# The electron affinity of films with (11-20) faces that contain phosphorus: selecting a candidate with a desired value

Which of 9 films with (11-20) faces that contain phosphorus has an electron affinity of 3.33 eV, to within 0.05 eV? To answer this, the electron affinity is calculated with PBE in GPAW for one candidate at a time. Earlier calculations provide the mean nearest-neighbour distance for every candidate, as given in the following table.

```
candidate,crystal structure,film,mean nearest-neighbour distance (Å)
B2SbP(11-20),P3m1,6.9 Å,1.9913
Li3P(11-20),P6_3/mmc,8.5 Å,2.4429
In3AsP2(11-20),P3m1,8.5 Å,2.5690
InBP2(11-20),R3m,3.7 Å,2.0500
Al3As2P(11-20),P3m1,7.9 Å,2.4062
Al3InP4(11-20),P3m1,7.9 Å,2.3683
BaCd2P2(11-20),P-3m1,6.7 Å,2.7277
Al2GaP3(11-20),P3m1,7.7 Å,2.3566
K4ZnP2(11-20),R-3m,11.3 Å,2.7837
```

For films with (11-20) faces that contain phosphorus, earlier results suggest that a larger mean nearest-neighbour distance usually accompanies a smaller electron affinity, and the candidates are chosen with this in mind.

B2SbP(11-20) is calculated first and gives 4.29 eV. The result lies above the target. A candidate with a larger mean nearest-neighbour distance is therefore selected, namely Al2GaP3(11-20), at 2.3566 Å, and its calculation yields 4.26 eV. To lower the result, the search moves to a larger mean nearest-neighbour distance, selecting BaCd2P2(11-20) (2.7277 Å). The value obtained is 3.33 eV. The result matches the target of 3.33 eV, so this crystal is the one sought.